Which of 12 crystals that contain aluminium has a formation energy of −1.2937 eV/atom, within 0.0500 eV/atom? The formation energy is calculated with PBEsol in VASP 6.6.1, one candidate at a time. For each candidate the mean nearest-neighbour distance is already known from earlier calculations:

```
candidate,mean nearest-neighbour distance (Å)
AlGaCu2Te2Se2 (C2),2.4543
Al2GaIn5Sb2P6 (Pm),2.4953
LiZn2Al2 (P4/nmm),2.5895
Al6Ga4In2As3P9 (P1),2.3852
Al4CuRu (P4/mmm),2.5173
TaAl10Fe (P312),2.6947
Al2CO (P-4m2),1.9300
Sc2AlGa2N5 (R-3m),2.1290
AlIn3As4 (R3m),2.5646
Al6Cu2Ru (Cmcm),2.4971
YSc4AlIn2N8 (Pm),2.2065
ScAl2Sb3 (P-6m2),2.8450
```

In crystals that contain aluminium, as earlier results show, the formation energy is mostly higher where the mean nearest-neighbour distance is larger. This points to which candidate to take. First, LiZn2Al2 is calculated. The result is 0.0178 eV/atom. This is too high, so the next candidate should have a smaller mean nearest-neighbour distance: Al2CO, with 1.9300 Å. It gives −1.2749 eV/atom. No further crystals need to be checked, since this one is within the tolerance of the target.